# Worked example: searching crystals of four elements for a given transverse speed of sound

Using VASP and LDA, the transverse speed of sound of 9 crystals of four elements is calculated candidate by candidate until one reaches 1.95 km/s within 0.07 km/s. Here are the candidates together with their mean nearest-neighbour distance, taken from earlier calculations.

| candidate | mean nearest-neighbour distance (Å) |
|---|---|
| LiHf2BiO6 (Fm-3m) | 2.182 |
| Sr2HfTiO6 (P4mm) | 2.069 |
| K2SnBi2S6 (P-31m) | 2.723 |
| MgZnGe2As4 (I-4) | 2.448 |
| GaBSbP (P3m1) | 2.135 |
| Mg2SiGeO6 (R3) | 1.840 |
| AlGaIn2As4 (Pmm2) | 2.490 |
| BaCaCl2F2 (P4mm) | 2.592 |
| Mg4TeSe2S (Amm2) | 2.516 |

Among crystals of four elements, earlier results show that the transverse speed of sound is mostly lower where the mean nearest-neighbour distance is larger. This rule guides the search.

To start, we take Sr2HfTiO6, which gives 3.85 km/s. To bring the value down, Mg4TeSe2S is calculated (mean nearest-neighbour distance 2.516 Å, larger): 2.15 km/s. Drawing a straight line through the last two points suggests a mean nearest-neighbour distance of roughly 2.569 Å. We take BaCaCl2F2, with 2.592 Å, and obtain 2.50 km/s. The value for BaCaCl2F2 went the wrong way, which shows that mean nearest-neighbour distance alone does not decide the outcome. We go on. To bring the result down, the search picks a crystal with a larger mean nearest-neighbour distance: K2SnBi2S6 (2.723 Å). It gives 1.98 km/s. Since this crystal meets the target, the search is complete after four runs.